## Selection from crystals that contain germanium for a given effective hole mass

11 crystals that contain germanium are candidates. Target effective hole mass: 0.84 mₑ, within 0.08 mₑ. Each is calculated in turn with AM05 in SIESTA. From earlier calculations, the candidates have the following band gaps.

```
candidate          structure  band gap (eV)
Si4GeSn               C222_1            0.4
Ti4GeSnO12              C222            3.3
CaGeN2                  R-3m            0.8
Li2GeN2               I4/mmm            1.2
HfGeO4               P-42_1m            2.2
CsGeBr3     cubic perovskite            0.5
Si2GeSnO8               Cmm2            1.9
Si5Ge3                    Cm            0.6
Cd2GeSnO6                 R3            0.6
SiGeSn2O8               Cmm2            0.9
Mg2GeSnO6                 R3            2.2
```

Earlier results for crystals that contain germanium show that those with a larger band gap mostly have a larger effective hole mass. This guides the choice. Run 1 is Si4GeSn, with effective hole mass at 0.15 mₑ. The result is too low, so Li2GeN2 follows, its band gap larger at 1.2 eV. Result 1.16 mₑ. The last two results, joined by a straight line, reach the target at a band gap of approximately 0.9 eV. The next candidate is therefore SiGeSn2O8 (0.9 eV), giving 1.56 mₑ. With SiGeSn2O8 the result moved away from the target. So band gap is not all that counts, and the search continues. To bring the result down, CsGeBr3 was tried, having a smaller band gap of 0.5 eV. It gives 0.05 mₑ. The value lies below the target, and a candidate with a larger band gap is taken: CaGeN2 (0.8 eV), which gives 0.81 mₑ. This is the crystal sought, found after five runs.